Search over biaxial strain in the (0001) plane for Si4SnC5 (R3m): the volume per atom should come to 11.360 Å³ within 0.040 Å³. Calculations: LDA, CP2K. The available settings are -1.5, 0, +1.5 and +3 %, and no runs can be made at other values.

Starting at +3 %, the result is 11.670 Å³. The last result is too high, and stretching a crystal usually gives it more volume. The next run therefore uses 0 % and gives 11.067 Å³.

The last two points put the target near +1.5 % on a straight line. Run at +1.5 %, the nearest available, gives 11.366 Å³. This is within the tolerance, so the search ends.